# Finding the biaxial strain in the (0001) plane that gives Al2Ga5InSe8 (P3m1) a chosen effective hole mass

The target is an effective hole mass of 0.14 mₑ for Al2Ga5InSe8 (P3m1), within 0.01 mₑ, and the variable to adjust is the biaxial strain in the (0001) plane. Each run was a calculation with PBE+D3(BJ) in VASP. For this part of the report, the only settings that could be modelled were -3, -1.5, 0, +1.5 and +3 %.

At 0 %, the first calculation gives 0.28 mₑ.

This is too high. One result is not enough to tell which way to move, so a second run was done at +3 %, and it gives 0.14 mₑ.

This is within the tolerance, so the search ended here.